At which strain along [111] under uniaxial stress does WMo (CsCl type) have a maximum zone-centre phonon frequency without LO shift of 212 cm⁻¹, to within 2 cm⁻¹? We address this with PET-OMAD-S calculations in UPET. Calculations could be carried out at -4.5, -3, -1.5 and 0 % and at no other settings.

The starting point is 0 %. It gives 180 cm⁻¹.

Since the first setting lies at one end of the range, a result that is too low leaves only one side open. The search moves to -1.5 %. This run gives 189 cm⁻¹.

The last two runs suggest, on a straight line, a setting of about -5.3 %. The closest available choice is -4.5 %, which gives 213 cm⁻¹.

The result is within the tolerance. No further runs are needed.